The question is at which biaxial strain in the (010) plane the mean nearest-neighbour distance of Mg2In2HgPb (Pm) reaches 3.051 Å, within 0.001 Å. I answered it with PBEsol calculations in VASP 6.6.1. Runs are only possible at -3, -2, -1 and 0 %, so I'll stick to those.

I started at 0 % and got 3.069 Å. At this point the value is too high. Since stretching a crystal usually moves its atoms apart, I moved to -1 %, which gave 3.059 Å. The straight line through the last two results hits the target around -1.8 %. The closest setting is -2 %, and that gives 3.051 Å. Since this is within the tolerance, I ended the search here.